At which share of Hf replaced by Zr does Hf3N2 (R-3m) have a density of states near the Fermi level of 0.50 states/eV per atom, within 0.01 states/eV per atom? Calculations with PBE in VASP provide the answer. Runs exist for 0, 16.7, 66.7, 83.3 and 100 % and for no other settings, so the question has to be answered on this grid.

Our first run is at 100 %. It gives 0.53 states/eV per atom. Since the first run, made at the end of the range, gave a value that was too high, every setting that could lower it lies on the same side. We take 66.7 % next and find 0.47 states/eV per atom. A linear estimate based on the last two runs places the target at roughly 83 %. At 83.3 %, the closest setting we can use, the result is 0.50 states/eV per atom. Since this lies within the tolerance, no further runs are needed. In total the search took three runs.

All of the runs discussed so far are collected in the following table in the order they were carried out.

```json
[
  {"share replaced (%)": 100, "DOS within 0.4 eV of the Fermi level (states/eV per atom)": 0.53},
  {"share replaced (%)": 66.7, "DOS within 0.4 eV of the Fermi level (states/eV per atom)": 0.47},
  {"share replaced (%)": 83.3, "DOS within 0.4 eV of the Fermi level (states/eV per atom)": 0.50}
]
```